**Searching crystals of space group Fm-3m for a target maximum zone-centre phonon frequency without LO shift**

Which of these 11 crystals of space group Fm-3m reaches a maximum zone-centre phonon frequency without LO shift of 150.44 cm⁻¹, to within 20.00 cm⁻¹? To find out, we run SevenNet-0 calculations in SevenNet, one crystal after another. Earlier calculations give the mean nearest-neighbour distance of all candidates, collected in the following table.

\begin{tabular}{lr}
\hline
candidate & mean nearest-neighbour distance (Å) \\
\hline
SrNbRu2O6 & 2.11 \\
CuWPb2O6 & 2.12 \\
In6IrSn2O8 & 2.18 \\
CoPt7 & 2.78 \\
La2HfFeS6 & 2.47 \\
HfNbCl6 & 2.45 \\
K3LaBr6 & 3.21 \\
Tl2SeBr6 & 2.84 \\
Ba2LaPO6 & 2.07 \\
SrTi2PbO6 & 2.14 \\
V3Fe & 2.53 \\
\hline
\end{tabular}

The search draws on a trend seen in earlier results for crystals of space group Fm-3m: a larger mean nearest-neighbour distance mostly comes with a lower maximum zone-centre phonon frequency without LO shift. First up is V3Fe. The calculation gives a maximum zone-centre phonon frequency without LO shift of 182.69 cm⁻¹. We need to come down, so we try CoPt7, whose mean nearest-neighbour distance of 2.78 Å is larger. The calculation gives 139.70 cm⁻¹. Since the value is within the tolerance, this is the crystal the search was meant to find.